# Dependence of the mean nearest-neighbour distance of Zr3CN (R3c) on biaxial strain in the (0001) plane

The biaxial strain in the (0001) plane at which Zr3CN (R3c) has a mean nearest-neighbour distance of 2.317 Å (tolerance 0.002 Å) is determined from a series of PBE calculations with VASP 6.6.1. Calculations are available only at 0, +1.2, +2.4 and +3.6 %.

An initial calculation at 0 % gives 2.284 Å. The result is too low. The next setting, +2.4 %, was taken on the side indicated by the fact that stretching a crystal usually moves its atoms apart. It gave 2.306 Å.

By a linear estimate from the two latest runs, the target lies at about +3.6 %. The run is made at +3.6 %, the nearest possible setting, and gives 2.317 Å. The deviation from the target 2.317 Å is within the tolerance, so the search stops here.